I used PBE+D3(BJ) in GPAW 26.7.0 to find which of 11 crystals that contain oxygen reaches a volume per atom of 23.671 Å³. The tolerance was 0.400 Å³, and each run covered one candidate. For all candidates, the mean atomic mass is known beforehand:

<table>
<tr><th>candidate</th><th>mean atomic mass (u)</th></tr>
<tr><td>SrZrI2O2 (P4mm)</td><td>77.44</td></tr>
<tr><td>In2BrClO2 (Pmm2)</td><td>62.83</td></tr>
<tr><td>As4TeSeO4 (C2/m)</td><td>57.03</td></tr>
<tr><td>BaO (rock salt)</td><td>76.66</td></tr>
<tr><td>GaAgO2 (P6_3/mmc)</td><td>52.40</td></tr>
<tr><td>Hg2O (Pn-3m)</td><td>139.06</td></tr>
<tr><td>KNbSb2O6 (P4mm)</td><td>47.15</td></tr>
<tr><td>CdO (P4/nmm)</td><td>64.20</td></tr>
<tr><td>HgO (P3_121)</td><td>108.29</td></tr>
<tr><td>BaSrH3NO6 (P-6)</td><td>28.16</td></tr>
<tr><td>HfSb2H2O6 (P-3m1)</td><td>47.27</td></tr>
</table>

Earlier results for crystals that contain oxygen show that those with a higher mean atomic mass mostly have a larger volume per atom. I used that to choose among the candidates.

KNbSb2O6 came first. Its volume per atom is 15.797 Å³.

The result is below the target. I moved to a crystal with a higher mean atomic mass, HgO with 108.29 u. It comes out at 16.817 Å³.

That is too low. So the next candidate has a higher mean atomic mass: Hg2O, at 139.06 u. It gives 23.549 Å³.

Hg2O reaches 23.549 Å³, close enough to 23.671 Å³. It took three runs in total.